A search over pressure for a target lattice parameter c of CdSnO2 (P4mm)

We determine the pressure for which the lattice parameter c of CdSnO2 (P4mm) equals 4.2407 Å within 0.0100 Å, and we do so by running r2SCAN+rVV10 calculations in VASP 6.6.1. The calculations are possible at 0, 1, 2 and 3 GPa and at no other setting.

We start at 1 GPa and obtain 4.3186 Å. The current value is too high, and pressure usually shortens the lattice parameters. The next setting is therefore 2 GPa. It returns 4.2465 Å. This lies within the tolerance of the target, so the search ends after two runs.